### Searching crystals of space group Fm-3m that contain fluorine for a wanted lattice parameter a

The question is which of 9 crystals of space group Fm-3m that contain fluorine has a lattice parameter a of 9.614 Å, within 0.070 Å. It is answered by calculating the lattice parameter a of the candidates one by one, with CHGNet 0.3.0 in the chgnet package. Before the search is started, the mean atomic mass is known for every candidate, as shown below.

| candidate | mean atomic mass (u) |
|---|---|
| Cs2AuPtF6 | 77.19 |
| Na2NiF6 | 24.30 |
| Cs2RbInF6 | 58.01 |
| Cs2GaAgF6 | 55.74 |
| Cs2NaInF6 | 51.76 |
| Cs2LiInF6 | 50.16 |
| Na2CoF6 | 24.32 |
| Cs2KInF6 | 53.37 |
| K2GaAgF6 | 36.98 |

The choice of candidates can be guided by earlier results for crystals of space group Fm-3m that contain fluorine. In those, the lattice parameter a was mostly larger when the mean atomic mass was higher.

To begin with, the lattice parameter a of K2GaAgF6 is calculated. It is 8.681 Å.

This result is too low, so a crystal with a higher mean atomic mass is chosen next: Cs2RbInF6, whose mean atomic mass is 58.01 u. It gives 9.641 Å.

The target, 9.614 Å, is met within the tolerance, so the search ends with this crystal after two runs.